Using SevenNet-l3i5 as run in SevenNet, calculations are performed for CsO2 (I4/mmm) at several values of the biaxial strain in the (001) plane until its in-plane stress lies within 0.1 GPa of 0.4 GPa. Only the settings -2, -1, +1 and +2 % are available for the runs.

The initial run is made at -1 % and gives -0.5 GPa. More stretching needs more tensile stress, as is known from physics. With the current value too low, this fixes the side on which the next setting lies, and +1 % was therefore run. Its result was 0.4 GPa. This is close enough to the target to end the search, which took two runs in total.